**Biaxial strain in its plane and the minimum direct gap of Ge5Sn3Se4S4 (single layer): locating a target value**

We want the minimum direct gap of Ge5Sn3Se4S4 (single layer) to be 1.428 eV, within 0.010 eV. The question is which biaxial strain in its plane gives this. Calculations with HSE06 in VASP 6.6.1 answer it. Before these calculations, the structures had been relaxed with PBEsol. The allowed settings are 0, +1, +2 and +3 %. We cannot run a calculation at any other setting.

At 0 %, the first calculation gives 1.276 eV. The first run used a setting at one end of the range, and its value is too low. Only settings on one side remain. The next run uses +2 %. It gives 1.427 eV. This meets the target of 1.428 eV within the tolerance. The search took two runs.